This page records a search for the biaxial strain in the (0001) plane that gives GaInN2 (R-3m) a band gap of 0.64 eV, within 0.01 eV. All runs were made with PBEsol in Quantum ESPRESSO 7.5. No settings other than -3, -2, -1 and 0 % are accessible for the runs.

A starting run at -2 % yields 0.62 eV. This lies below the target. To see which way to go, a second run is made at 0 %, which gives 0.50 eV. The search is turned around to -3 %, on the other side. This gives 0.64 eV. This result is accepted, as it falls within the tolerance of the target. The search required three runs.